**Finding the share of S replaced by Se at which MgCdS2 (P3m1) reaches a given lattice parameter a**

Using PBE in VASP, we search for the share of S replaced by Se at which the lattice parameter a of MgCdS2 (P3m1) lies within 0.0100 Å of 4.1282 Å. In this exercise the calculations can be carried out only at the settings 0, 16.7, 66.7, 83.3 and 100 %, so the answer must be chosen from among these values.

Our first run is made at 16.7 %, and it gives 4.1518 Å. This is too high, and a single run does not tell us which way to go, so we make a second run at 83.3 %. It gives 4.2845 Å.

A straight line through the last two runs reaches the target at about 5 %. The nearest available setting is 0 %, and it gives 4.1224 Å. The result lies within the tolerance, and the search for 4.1282 Å is complete after three runs.